Which of these 11 crystals that contain nitrogen reaches a density of states near the Fermi level of 0.196 states/eV per atom (within 0.020 states/eV per atom)? We check one candidate after another with LDA calculations in SIESTA 5.4.2. All geometries were relaxed with r2SCAN+D3(BJ) beforehand.

Known mean atomic mass of the candidates:

```
candidate,structure,mean atomic mass (u)
W2N3,P6_3/mmc,81.9
AlB2PN2,P3m1,17.9
InB2PN2,P3m1,32.6
In2B2PN3,P3m1,40.5
MoN,P6_3/mmc,55.0
AlB3AsN3,P3m1,22.0
MoN,WC type,55.0
GaB2PN2,P3m1,25.1
ScB3N4,Imm2,16.7
AlB3SbN3,Pmm2,27.9
MoN,rock salt,55.0
```

Among crystals that contain nitrogen, a higher mean atomic mass has mostly gone together with a higher density of states near the Fermi level in earlier results, which helps guide the choice here. The first candidate is MoN (rock salt), and its density of states near the Fermi level comes out as 0.837 states/eV per atom. Too high, so the next candidate should have a lower mean atomic mass. We take ScB3N4 (16.7 u) and get 0.206 states/eV per atom. This crystal meets the target of 0.196 states/eV per atom within the tolerance, and the search ends.